Screening crystals that contain oxygen for a target minimum direct gap

Using PBE0 in VASP, we calculate the minimum direct gap of 12 crystals that contain oxygen one by one until we find a minimum direct gap of 6.14 eV within 0.20 eV. Before the calculations, all structures were relaxed with a different method, r2SCAN. For each candidate we already have the mean atomic mass, which is shown here.

```
candidate   structure  mean atomic mass (u)
Si2GeSnO8         P-1                    31
LiV4BiO12         P-1                    34
ScAl3O6            Cm                    22
In2O3            Pbcn                    56
SiGeO4           P321                    27
La2YAl3O9       P-3m1                    39
Si2SnCO8           C2                    26
NaLaHfTiO6      F-43m                    48
YScO3             R-3                    36
TiSiO4           P321                    23
VAg3O4           C2/c                    55
MgZrO3           P4mm                    33
```

Earlier results for crystals that contain oxygen show that those with a higher mean atomic mass mostly have a smaller minimum direct gap. We use this to decide which candidate to try next.

We start with Si2SnCO8 and obtain 5.75 eV.

With the value too low, the next choice is TiSiO4, which has a lower mean atomic mass of 23 u and gives 6.18 eV.

The search ends here, since this is the crystal we wanted.